This section determines, by calculation with MACE-MPA-0 in MACE 0.3.16, the pressure that gives TaNbO4 (Cmmm) a lattice parameter c of 2.9238 Å to within 0.0020 Å. At settings other than 0, 2.5, 5 and 10 GPa, no runs could be done.

Starting at 5 GPa, one obtains 2.9466 Å. The current result is too high, and pressure usually shortens the lattice parameters. This fixes the side on which the next setting is chosen. At 10 GPa the calculation gives 2.9246 Å. The result therefore agrees with the target of 2.9238 Å within the tolerance, and no further run is needed.